Task: find, among 8 crystals that contain tin, a crystal whose Young's modulus is 86.6 GPa (tolerance 2.0 GPa). Method: r2SCAN, program: GPAW 26.7.0, one candidate per run. Previous calculations provide the formation energy of all candidates. They are collected in the following table.

```
candidate,formation energy (eV/atom)
CsSnI3 (cubic perovskite),-1.1959
MgSnPbTe3 (P3m1),-0.5574
SiSn (P-6m2),0.1269
LiInSn (half-Heusler),-0.3028
GeSnSe2 (P4/mmm),-0.2338
Cd2GeSnAsP3 (P1),-0.1736
Si2GeSn (P-4m2),0.1197
Ga2CdSnAs4 (I-42m),-0.3100
```

Earlier results for crystals that contain tin show that those with a higher formation energy mostly have a higher Young's modulus. This guides the choice of the next candidate.

1. For CsSnI3, the first candidate, the calculated Young's modulus is 22.6 GPa.
2. Too low, so a higher formation energy is chosen: LiInSn, at -0.3028 eV/atom. Result: 67.3 GPa.
3. From the last two results, a straight line places the target near a formation energy of 0.0828 eV/atom. Nearest among those left: Si2GeSn (0.1197 eV/atom). Result: 122.8 GPa.
4. Fitting a straight line to the last two results gives a formation energy of roughly -0.1559 eV/atom. Of those left, Cd2GeSnAsP3 (-0.1736 eV/atom) is nearest, and its value is 85.8 GPa.

This is the crystal that was looked for. The search took four runs.